## Tuning the minimum optical phonon frequency of Al2Pt (antifluorite) through the biaxial strain in the (001) plane

To see where the minimum optical phonon frequency of Al2Pt (antifluorite) comes to 218 cm⁻¹ within 1 cm⁻¹, I varied the biaxial strain in the (001) plane and calculated each case with MACE-MPA-0 in MACE. Any run I do has to be at one of -1, 0, +1 and +2 %, as no other settings are possible.

I began with 0 %, which gave 224 cm⁻¹. Since the value was too high and one run says nothing about the direction, I checked +1 % too and found 218 cm⁻¹. Close enough to the target, so I stopped here.